For Rb5AgTe3 (P-62m), the lattice parameter a should come to 9.46 Å, within 0.03 Å. Calculations with MACE-MPA-0 in MACE determine the pressure needed. Calculations are available only at the following settings: 0, 1, 2 and 4 GPa.

Starting at 0 GPa, the run gives 9.76 Å. The value so far is too high. Since pressure usually shortens the lattice parameters, the next run moves to 1 GPa, which gives 9.57 Å.

From the last two runs, a linear estimate gives about 1.6 GPa. The closest available setting, 2 GPa, yields 9.45 Å. That falls within the tolerance, which ends the search. It took three runs in total.